The aim is to find the thickness of a film with (11-20) faces at which ZnSiN2 (P3m1) has a surface energy of 1.647 J/m², within 0.003 J/m². Method: LDA in SIESTA. Calculations can be done at 4.6, 6.1, 7.6 and 9.1 Å and at no other setting.

The first run, at 9.1 Å, gives 1.571 J/m².

Starting at the extreme setting left a value that is too low. Every remaining setting lies on one side. The next run uses 6.1 Å and gives 1.649 J/m².

That result is close enough to 1.647 J/m². The search stops after two runs.